The question here is which of 10 crystals that contain manganese has a maximum atomic spin moment of 3.03 μB, within 0.06 μB. The maximum atomic spin moment is calculated one candidate at a time with PBE in the unnamed code. The table below gives the volume per atom of the candidates, as obtained in earlier calculations.

\begin{tabular}{lrr}
\hline
candidate & structure & volume per atom (Å³) \\
\hline
La2MnAlO6 & P4/mmm & 11.463 \\
Mn2Fe2Ni5Pt & P4mm & 12.201 \\
MnFeCoNi & P4mm & 11.900 \\
MnB & Cmcm & 8.313 \\
Rb2MnS2 & Ibam & 30.512 \\
MnAl2Co & P4/mmm & 12.361 \\
BaMnBiSb & I4/mmm & 31.685 \\
MnCoNiPt & P4/mmm & 12.601 \\
Mn3Fe7Co4 & P4/mmm & 11.413 \\
Mn2Ni4HgGe & R-3m & 13.085 \\
\hline
\end{tabular}

In earlier results for crystals that contain manganese, crystals with a larger volume per atom were mostly found to have a larger maximum atomic spin moment. This is taken into account when selecting the next candidate. The search begins with BaMnBiSb. Its calculated maximum atomic spin moment is 3.83 μB. Since the value is too high, the next candidate is Rb2MnS2, with a smaller volume per atom of 30.512 Å³. Its result is 4.08 μB. Contrary to the rule of thumb, Rb2MnS2 lies further from the target than before. So the volume per atom does not decide alone, and we go on. Since the value is too high, the next candidate is MnCoNiPt, with a smaller volume per atom of 12.601 Å³. Its result is 3.03 μB. It matches the target of 3.03 μB within the tolerance, and the search stops after three runs.